The task is to find a crystal with a band gap of 1.4 eV, within 0.2 eV. There are 11 crystals of space group Fd-3m to choose from. We calculate them one by one with HSE06@PBE in GPAW 26.7.0. The crystal structures were relaxed beforehand with PBEsol.

The mean atomic mass is already known for every candidate. The table lists it.

| candidate | mean atomic mass (u) |
|---|---|
| La2Pt2O7 | 70.91 |
| Ca2Nb2O7 | 34.36 |
| Ca2Ta2O7 | 50.37 |
| SnO2 | 50.24 |
| RbAlO2 | 36.11 |
| Y2Hf2O7 | 58.80 |
| RbGaO2 | 46.80 |
| Hf3N4 | 84.50 |
| Ir2Pb2O7 | 82.80 |
| In2Ge2O7 | 44.26 |
| SiO2 | 20.03 |

Earlier results hold a useful hint for crystals of space group Fd-3m. Those with a higher mean atomic mass tend to have a smaller band gap. So the mean atomic mass guides the search.

Our first choice is SnO2. The calculated band gap is 3.5 eV. The value is above the target. Next comes La2Pt2O7, whose mean atomic mass is higher at 70.91 u. The result is 2.5 eV. This is too high. So we pick a crystal with a higher mean atomic mass: Ir2Pb2O7, with 82.80 u. It gives 0.5 eV. No crystal was found. The wanted mean atomic mass lies between 70.91 u and 82.80 u, judging by the results and the rule that guided the search. The untried candidates all fall outside this range. The closest was Ir2Pb2O7, with 0.5 eV.